One of 10 crystals of space group Cmc2_1 with a mean nearest-neighbour distance of 2.83 Å, within a tolerance of 0.05 Å, is sought. The candidates are calculated in turn with rev-vdW-DF2, using VASP. The following table gives the mean atomic mass of the candidates, which is available before any calculation is made.

```
candidate	mean atomic mass (u)
SnS	75.4
ZrGeTe4	112.4
HCl	18.2
MgGeO2	32.2
IF3	46.0
HBr	40.5
In2Te5	123.9
Sn4Te3S	111.2
GeSnO2	55.8
SnO	67.4
```

The selection makes use of the observation, from earlier results for crystals of space group Cmc2_1, that a higher mean atomic mass is mostly accompanied by a larger mean nearest-neighbour distance.

1. A value of 2.01 Å results for IF3, the first candidate.
2. To raise the result, a crystal with a higher mean atomic mass is required, and Sn4Te3S, with 111.2 u, is selected. It gives 2.82 Å.

This crystal meets the target of 2.83 Å within the tolerance and is thus the one that was sought. The search required two runs.